Here we look for a crystal with a minimum direct gap of 0.76 eV, within 0.08 eV, among 13 films with (010) faces. One candidate at a time is calculated with PBEsol using the unnamed plane-wave code. From earlier calculations we already know the mean nearest-neighbour distance of each candidate. The table lists them.

```
candidate         crystal structure    film  mean nearest-neighbour distance (Å)
Sc4AlInN6(010)                 C2/m  14.0 Å                               2.1064
AlGa4SbAs4(010)                  Cm   4.1 Å                               2.4204
SnO2(010)                      Pbca   4.8 Å                               1.9783
ScGe2SbTe5(010)                  Cm   8.9 Å                               2.7795
MgHgS2(010)                      Cm   8.2 Å                               2.4210
Cd4HgTe4Se(010)                Imm2  11.4 Å                               2.7179
In5AsP3N(010)                  Imm2   4.1 Å                               2.3797
Ba2LaTaO6(010)                 C2/m   6.0 Å                               2.1269
Mg4ZnO5(010)                   Immm   8.4 Å                               2.0970
Pt2TeSe2S(010)                   Cm   3.8 Å                               2.3230
Al4GaAs5(010)                    Cm   4.0 Å                               2.3948
Cs2CuAuO2(010)                 C2/m   5.8 Å                               2.1732
Ga3InSb2AsP(010)                 Cm  10.5 Å                               2.4673
```

What do earlier results for films with (010) faces tell us? Mostly, a larger mean nearest-neighbour distance goes together with a smaller minimum direct gap, and we will let this guide the choice.

We begin with AlGa4SbAs4(010). Its calculated minimum direct gap is 1.47 eV.

That is too high, so next is a crystal with a larger mean nearest-neighbour distance: Cd4HgTe4Se(010), at 2.7179 Å. It gives 0.81 eV.

That value is close enough to the target of 0.76 eV, and this crystal is the one the search was after. It took two runs.